The question here is which biaxial strain in the (001) plane sets the minimum direct gap of AlF3 (ReO3 type) to 8.69 eV, within 0.03 eV, and we answer it with PBEsol calculations in ABINIT. The available settings are -2, -1, 0, +1 and +2 %, and no others.

We start at 0 % and obtain 8.51 eV.
Since the result is too low and one run does not fix the direction, a second run follows at +1 %. It gives 8.31 eV.
A straight line through the two latest results crosses the target near -0.9 %. We therefore calculate at -1 %, the nearest setting, and get 8.62 eV.
The result approaches the target but does not reach it. A run further on, at -2 %, gives 8.71 eV.
This is close enough to the target of 8.69 eV, which ends the search after four runs.
The runs, interpolated, give about -1.78 % for exactly 8.69 eV.